At which pressure does the density of In3Cu2 (C2/m) reach 8.81 g/cm³, within 0.04 g/cm³? Calculations with r2SCAN in the unnamed plane-wave code answer this. The data set covers 0, 2.5, 5 and 7.5 GPa and no other settings.

Run 1 is at 0 GPa. The result is 8.07 g/cm³. Because pressure raises the density, a value that is too low calls for a move to 5 GPa. The run with 5 GPa gives 8.61 g/cm³. A linear estimate places the target at about 6.9 GPa. So the next run is at 7.5 GPa, which gives 8.84 g/cm³. The result is within the tolerance, so no further run is needed.